### Locating the biaxial strain in the (001) plane that yields a desired strain normal to the plane for Si3Sn2 (Cm)

This section locates the biaxial strain in the (001) plane at which the calculated strain normal to the plane of Si3Sn2 (Cm) equals 0.70 %, within 0.20 %. All runs use PBEsol in VASP 6.6.1. No setting other than -2, -1, +1 and +2 % can be sampled.

At -2 %, the initial calculation yields 1.86 %.

The value obtained so far is too high. It is known that a crystal that is stretched in a plane usually gets thinner across it, so the search moves to +1 % and obtains -0.73 %.

The last two results, joined by a straight line, meet the target at roughly -0.7 %. At -1 %, the nearest setting, the calculation yields 0.79 %.

This value falls inside the tolerance, which concludes the search.